At which biaxial strain in the (0001) plane does the minimum direct gap of Zr2SN2 (P-3m1) come to 2.794 eV, within 0.020 eV? I tried to answer this with HSE06@PBE calculations in GPAW. Before these calculations, I had relaxed the crystal structures with PBEsol. The settings available to me were limited to -1.5, 0, +1.5 and +3 %.

The first calculation, at +1.5 %, comes out at 2.677 eV.

The value is below the target. With only one point I cannot yet tell the direction, so my second run is at 0 %, giving 2.786 eV.

Since this is within the tolerance, there was no need for another run.